Selection from crystals that contain cobalt by shear modulus

Calculations with MACE-MPA-0 in MACE were performed for one candidate at a time, to identify which of 13 crystals that contain cobalt has a shear modulus of 21 GPa within 3 GPa. The table below lists the volume per atom of each candidate as known from earlier calculations.

| candidate | structure | volume per atom (Å³) |
|---|---|---|
| FeCoNi2 | Pmm2 | 11.210 |
| TiTaNb2Co8 | R3m | 12.696 |
| Al2CoB6 | R-3m | 8.106 |
| Al2CoRu | Heusler | 12.614 |
| CoPd2Si6 | Immm | 15.074 |
| Co3Pd3Si2Ge | Pm | 13.115 |
| Fe3Co2Ni2 | Cm | 11.491 |
| La7Co3 | P6_3mc | 27.835 |
| CoCuP4 | P-1 | 14.499 |
| FeCo2Ni | Cmmm | 11.194 |
| CoNiTe4 | P-3m1 | 23.422 |
| CoNi6Pd | Pmm2 | 11.544 |
| Al3CoNiPt | C2/m | 12.842 |

Among crystals that contain cobalt, a larger volume per atom has mostly gone with a lower shear modulus in earlier results, and the selection was made accordingly.

The search starts with Al2CoRu, which gives 124 GPa. Since the value exceeds the target, La7Co3 was taken next because of its larger volume per atom of 27.835 Å³. The result is 15 GPa. The value lies below the target. CoPd2Si6, whose volume per atom is smaller at 15.074 Å³, was calculated next and gives 19 GPa. This crystal meets the criterion, and the search stops here.